Calculations with r2SCAN in the unnamed code were used to find the pressure at which MoSi2 (I4/mmm) has a basal-plane Drude plasma energy of 2.174 eV, within 0.007 eV. No setting other than 0, 3, 6 and 12 GPa is accessible to the calculations.

The initial run at 0 GPa resulted in 2.135 eV. At the end of the range, the first run fell short of the target. This leaves only settings on one side as candidates. We therefore turn to 3 GPa. It gives 2.173 eV. This meets the tolerance. In total, the search required two runs.